We search for the biaxial strain in the (001) plane that sets the band gap of Zr2HfTiO8 (P2/m) to 2.68 eV within 0.01 eV. Each run uses r2SCAN in VASP. Calculations are available only at -1, 0, +1 and +2 %.

The first run, at 0 %, gives 2.74 eV. The result lies above the target. A second run at −1 % is needed to find the direction. It yields 2.79 eV. A linear estimate places the target near +1.2 %. The closest available setting is +1 %. The run gives 2.71 eV. We draw a straight line through the last two results. It reaches the target at about +1.7 %. At +2 %, the nearest option, we obtain 2.68 eV. The search is complete after four runs, as this result lies within the tolerance.